Using r2SCAN in the unnamed code, candidates from 11 crystals that contain antimony are calculated one after the other until one has an effective electron mass within 0.02 mₑ of 0.32 mₑ. Band gaps for each candidate, from earlier calculations:

```
candidate,structure,band gap (eV)
LiLuRhSb,F-43m,0.774
Ga6SbAsP4,C222,1.160
K2BiSbO4,C2,2.095
Zn2Si2SbAs3,C2,1.026
LiScRhSb,F-43m,1.000
In6SbAsP4,C222,0.469
ZnSnSbP,Cc,0.533
AlGaInSb3,Cm,0.688
AlInSbAs,P3m1,0.349
Zn2Sn2SbP3,C2,0.657
AlIn6Sb7,R3,0.304
```

For crystals that contain antimony, past results show a larger band gap usually together with a larger effective electron mass. Candidates are picked accordingly. LiScRhSb is calculated first and gives 0.48 mₑ. Too high. Next is Zn2Sn2SbP3, which has a smaller band gap (0.657 eV), giving 0.07 mₑ. The two most recent results, joined by a straight line, point to a band gap of roughly 0.866 eV. LiLuRhSb, with 0.774 eV, is the nearest remaining candidate, and its calculation gave 0.32 mₑ. Found it. This crystal meets the tolerance after three runs.